## A crystal with a chosen volume per atom among crystals of space group R-3m that contain silicon

We look for a crystal among 8 crystals of space group R-3m that contain silicon with a volume per atom of 17.3 Å³. A result within 0.3 Å³ counts. Each candidate is calculated on its own with WC in GPAW. We already know the mean atomic mass for all candidates. The table shows these values.

| candidate | mean atomic mass (u) |
|---|---|
| BaSiF6 | 35 |
| Mg3AlSi8 | 27 |
| Fe6SiSn | 60 |
| AlSi2 | 28 |
| MgSi2 | 27 |
| InFe6Si | 60 |
| MgAl3Si8 | 27 |
| Fe6SiPb | 71 |

Earlier results for crystals of space group R-3m that contain silicon show a trend. Those with a higher mean atomic mass mostly have a smaller volume per atom. I used this to choose the next candidate.

The first candidate is Fe6SiPb. Its volume per atom comes out as 12.3 Å³. Since the result is too low, we look for a lower mean atomic mass. BaSiF6 has 35 u. Its result is 13.0 Å³. This is too low. So we pick a crystal with a lower mean atomic mass: Mg3AlSi8, with 27 u. It gives 18.7 Å³. From the last two results, a straight line suggests a mean atomic mass near 29 u. We take AlSi2, whose mean atomic mass is 28 u. The result is 17.4 Å³. It meets the target within the tolerance. The search needed four runs to find this crystal.